The biaxial strain in the (11-20) plane at which SiO2 (P3_121) reaches a desired band gap

To find where the band gap of SiO2 (P3_121) comes to 6.975 eV, within 0.010 eV, we vary the biaxial strain in the (11-20) plane and calculate each setting with HSE03 in the unnamed code. We take the structures as relaxed with PBE and do not relax them again. Only the settings 0, +1, +2 and +3 % are available for calculation.

The search opens at 0 % with a result of 7.257 eV. No setting lies past the first one, and that first run gives a value that is too high. The search therefore turns to the remaining side and tries +2 %, which produces 7.103 eV.

Drawing a straight line through the two latest points puts the target near +3.7 %. At +3 %, the nearest setting we can use, the value is 6.979 eV. That meets the target of 6.975 eV within the tolerance, so no further runs are needed.